Finding the biaxial strain in the (0001) plane that gives GeSb2Te4 (R-3m) a target mean nearest-neighbour distance

The question is at which biaxial strain in the (0001) plane the mean nearest-neighbour distance of GeSb2Te4 (R-3m) reaches 3.033 Å, within 0.002 Å. I approached it with r2SCAN calculations in VASP. It should be said that the calculations are restricted to 0, +1.5, +3 and +4.5 %.

At +4.5 %, the calculation gives 3.043 Å.
At this point the result is too high. It is known that stretching a crystal usually moves its atoms apart, so the search moves to +1.5 %. This gives 3.020 Å.
Drawing a straight line through the two most recent points puts the target near +3.2 %, so the next run is at +3 %, the closest setting available, and it yields 3.033 Å.
This meets the target within the tolerance. The search is complete after three runs.